### Which of the crystals that contain nitrogen has the wanted effective hole mass

Here the candidates are 8 crystals that contain nitrogen, and the target is an effective hole mass of 0.32 mₑ within 0.01 mₑ. We compute it with PBE in Elk 10.4.9 for one crystal at a time. From earlier calculations we have the following values of minimum direct gap for the candidates.

| candidate | minimum direct gap (eV) |
|---|---|
| ScAlN2 (P4/mmm) | 0.7 |
| AlN (wurtzite) | 4.1 |
| SrZn2N2 (P-3m1) | 0.4 |
| ScInN2 (R-3m) | 2.3 |
| ScGaN2 (R-3m) | 2.7 |
| GaN (wurtzite) | 1.7 |
| ScInPN (P3m1) | 1.0 |
| ScAlN2 (R-3m) | 2.6 |

Earlier results for crystals that contain nitrogen show that those with a larger minimum direct gap mostly have a larger effective hole mass. We use this to decide which candidate to try next.

Starting with AlN, we find an effective hole mass of 0.66 mₑ. The value exceeds the target, so GaN, with a smaller minimum direct gap of 1.7 eV, comes next and gives 0.38 mₑ. Fitting a straight line to the last two results points to a minimum direct gap of about 1.2 eV. The nearest candidate left is ScInPN with 1.0 eV, and we find 0.32 mₑ. This crystal matches the target of 0.32 mₑ, and the search ends after three runs.